We search 13 crystals that contain zinc for a band gap of 2.347 eV, within 0.090 eV, calculating one candidate at a time with TASK in VASP 6.6.1. The geometries come from an earlier relaxation with HSE06.

The table below gives the known mean atomic mass of every candidate.

```
candidate	structure	mean atomic mass (u)
ZnCdSi2As4	I-4	67
Ba3ZnN2O	P4/mmm	74
Mg5ZnO6	P-6m2	24
ZnAg2SnS4	I-4	66
ZnSiAs2	I-42d	61
MgZnSe2	R3m	62
ZnO	rock salt	41
ZnPb4Te5	C2/m	153
Mg4ZnHgAs4	P3m1	66
SrZnAsF	P4/nmm	62
MgZn2P2	P-3m1	43
Zn6SeS5	P-62m	53
ZnGa2SiAs4	I-42m	67
```

For crystals that contain zinc, previous calculations show a trend: as the mean atomic mass rises, the band gap mostly falls. A higher mean atomic mass therefore suggests a smaller band gap. The calculation for Mg4ZnHgAs4, the first candidate, gives 1.046 eV. The last value is too low. A lower mean atomic mass points to Mg5ZnO6, at 24 u, which gives 4.454 eV. The last two results, joined by a straight line, reach the target at a mean atomic mass of about 50 u. Next comes Zn6SeS5, the closest left at 53 u, which gives 1.350 eV. A straight line through the last two results puts the target at a mean atomic mass of about 44 u. Of the remaining candidates, MgZn2P2 comes nearest, with 43 u, and it gives 1.657 eV. To raise the result, we choose ZnO, whose mean atomic mass of 41 u is lower. The calculation gives 2.390 eV. This result lies within the tolerance, which identifies the crystal being searched for.